Sought: the pressure that gives CrSb (NiAs type) a volume per atom of 16.61 Å³ ± 0.09 Å³. Method: LDA. Program: VASP 6.6.1. Calculations are available only at 0, 5, 10 and 15 GPa.

Starting at 0 GPa, the value obtained is 18.47 Å³. It is known that pressure lowers the volume per atom. As the value so far is too high, the search continued with 10 GPa. The result was 17.09 Å³.

The straight line through the previous two results meets the target at roughly 13.5 GPa, so the next run is at 15 GPa, the closest setting available. It gives 16.58 Å³. This is within the tolerance of the target, and the search ends.